Setting the mean nearest-neighbour distance of Al5AuW2 (P4/mmm) through the biaxial strain in the (001) plane

The question is at which biaxial strain in the (001) plane the mean nearest-neighbour distance of Al5AuW2 (P4/mmm) reaches 2.7280 Å, within 0.0020 Å. It is answered by calculations with PET-MAD-S 1.6 in UPET. At settings other than 0, +0.5, +1 and +1.5 %, no runs could be done.

The calculation at +1 % serves as a starting point and gives 2.7542 Å.

The current result is too high, and stretching a crystal usually moves its atoms apart. This fixes the side on which the next setting is chosen. At 0 % the calculation gives 2.7266 Å.

The deviation from the target is now within the tolerance, and the search is concluded.